# Finding the biaxial strain in the (001) plane that gives Ta3NbO10 (Pm) a chosen mean nearest-neighbour distance

At which biaxial strain in the (001) plane does the mean nearest-neighbour distance of Ta3NbO10 (Pm) reach 1.9044 Å, within 0.0005 Å? PET-OMAD-S calculations in UPET 0.3.1 answer this. Runs are possible at -3.6, -2.4, -1.2 and 0 %, and at no other setting.

The first run, at 0 %, gives 1.9314 Å. The current result is too high. We use the fact that stretching a crystal usually moves its atoms apart and choose -1.2 % as the next setting. This run gives 1.9148 Å. The last two runs, joined by a straight line, reach the target near -2.0 %. The run at -2.4 %, the nearest setting, returns 1.9053 Å. Still short of the target, we step further to -3.6 %, which returns 1.9030 Å. Between the neighbouring settings -3.6 % and -2.4 % the result passes the target 1.9044 Å, but neither run lands within the tolerance. Of the two, -2.4 % gives the closer value, 1.9053 Å. Interpolating linearly, we place the target at roughly -2.9 %.